Search among crystals of space group Pm for a given bulk modulus

Among 13 crystals of space group Pm, one with a bulk modulus of 34 GPa, within 5 GPa, is sought. The bulk modulus is obtained with MACE-MPA-0 in MACE, one candidate per run. The following values of the volume per atom come from earlier calculations on the candidates.

| candidate | volume per atom (Å³) |
|---|---|
| Zn2AlGa2InO8 | 11.37 |
| CdGeH2O4 | 9.44 |
| BiSb2As5Te6 | 29.30 |
| Si5Ge2Sn | 22.73 |
| MnCoSb2As2 | 18.56 |
| ZrTi3Al3Ga | 16.77 |
| MgHg3S4 | 26.13 |
| CoNi6IrSi8 | 12.34 |
| PtRu3Si3Ge | 14.43 |
| Mg4TeS3 | 25.83 |
| ZnGa2In2CdO8 | 12.74 |
| Ca4SeS3O12 | 14.46 |
| Zr7NiSi8 | 17.22 |

The candidates are crystals of space group Pm. For such crystals of space group Pm, earlier results link a larger volume per atom with a lower bulk modulus in most cases. The choice relies on this link.

For the first candidate, MnCoSb2As2, the bulk modulus comes out as 65 GPa. To bring the value down, Si5Ge2Sn is calculated next, with a larger volume per atom of 22.73 Å³. It yields 75 GPa. The value for Si5Ge2Sn went the wrong way, which shows that volume per atom does not fully determine the result. The search continues. Since the value is above the target, a crystal with a larger volume per atom is chosen next. This is MgHg3S4 (26.13 Å³), which gives 49 GPa. Fitting a straight line to the last two points gives a target volume per atom near 28.09 Å³. BiSb2As5Te6, with 29.30 Å³, is the nearest candidate left and gives 34 GPa. After four runs, BiSb2As5Te6 gives 34 GPa and meets the target.